Picking a crystal by its effective hole mass from crystals that contain magnesium

In this exercise I search 10 crystals that contain magnesium for an effective hole mass of 1.05 mₑ, within 0.08 mₑ, calculating one candidate at a time with PBEsol in VASP 6.6.1. I took crystal structures that had already been relaxed with PBE. Before starting, I list the band gap of the candidates, which earlier calculations have already provided.

\begin{tabular}{lr}
\hline
candidate & band gap (eV) \\
\hline
MgZn3CdS5 (R3m) & 1.453 \\
MgZnSi2O6 (R3) & 4.207 \\
Mg2ZnCd3Se5S (P3m1) & 0.796 \\
MgTe (wurtzite) & 2.252 \\
Mg4SiGe3N8 (P1) & 2.872 \\
Mg2SiSnN4 (I-4) & 1.955 \\
MgPbSeS (P3m1) & 1.064 \\
Mg2Zn3CdSe5S (P3m1) & 1.004 \\
SrMgF4 (P4/mmm) & 5.490 \\
Li6MgO4 (P6\_3mc) & 4.248 \\
\hline
\end{tabular}

In earlier results for crystals that contain magnesium, the band gap and the effective hole mass mostly rise together: a larger band gap usually means a larger effective hole mass. I let this guide the search.

I begin the search with Mg2ZnCd3Se5S and obtain 0.31 mₑ. I need a higher value, so I go to a crystal with a larger band gap. For Mg2SiSnN4, with 1.955 eV, I get 1.07 mₑ. It matches the target of 1.05 mₑ within the tolerance, so this is the crystal I was looking for.